## The bulk modulus of crystals that contain selenium and the search for a target value

We look among 11 crystals that contain selenium for one with a bulk modulus of 65.60 GPa, within 0.90 GPa. The bulk modulus is calculated with Stillinger-Weber in LAMMPS, one candidate after another.

We begin from the mean nearest-neighbour distance of the candidates, taken from earlier calculations and given in the table that follows.

| candidate | structure | mean nearest-neighbour distance (Å) |
|---|---|---|
| Zn7Se5S2 | R3m | 2.4090 |
| Zn2CdTe2Se | I-4m2 | 2.5975 |
| Hg7Te5SeS | Cm | 2.6872 |
| Zn2CdHgSe3S | Pm | 2.4709 |
| ZnCd2HgSe4 | P-4m2 | 2.5653 |
| Zn4Te3Se | P3m1 | 2.5676 |
| ZnHg3Te2Se2 | Cm | 2.6059 |
| Zn4TeSe2S | Aem2 | 2.4426 |
| Cd3SeS2 | P3m1 | 2.5390 |
| Zn12Te10SeS | P1 | 2.5468 |
| ZnHgSe2 | R3m | 2.4971 |

The search is guided by a trend seen in earlier results for crystals that contain selenium, namely that those with a larger mean nearest-neighbour distance mostly have a lower bulk modulus.

Our first calculation is for ZnHgSe2, and the result is 58.91 GPa. Too low. Following the rule of thumb, we move to a smaller mean nearest-neighbour distance and calculate Zn4TeSe2S (2.4426 Å), which gives 76.00 GPa. Drawing a straight line through the last two results, we expect the target near a mean nearest-neighbour distance of 2.4758 Å. The closest remaining candidate is Zn2CdHgSe3S (2.4709 Å), which yields 65.71 GPa. This value lies within the tolerance of the target, so this crystal is the one we were looking for.